Calculations with PET-OMAD-S, performed in UPET 0.3.1, were used to establish at which share of Si replaced by Hf the lattice parameter a of Si2GeN4 (Pm) came to 7.724 Å within a tolerance of 0.060 Å. Only the settings 0, 25, 50, 75 and 100 % were accessible to the calculations.

The search began at 100 %, where the result was 8.875 Å. Because the opening run sat at an extreme of the range and its result exceeded the target, the search continued from the one side left open. Setting 50 % was tried next and yielded 8.571 Å. Continuing in the same direction, the next calculation was carried out at 0 % and gave 7.757 Å. This value satisfied the tolerance set for the target, and the search finished after three runs in total.